**Pressure as a route to a target band gap in GaN (zinc blende)**

Calculations with PBE in SIESTA are used to find at which pressure the band gap of GaN (zinc blende) comes to 1.664 eV, within 0.008 eV. Runs could be performed at 0, 1.5, 3 and 4.5 GPa and at no other settings.

To begin with, a run at 0 GPa gives 1.551 eV.
With the first run placed at the extreme end of the range and its result too low, the search could only move in one direction. 3 GPa was therefore tried next, giving 1.668 eV.
That result is within the tolerance, and no further runs were needed.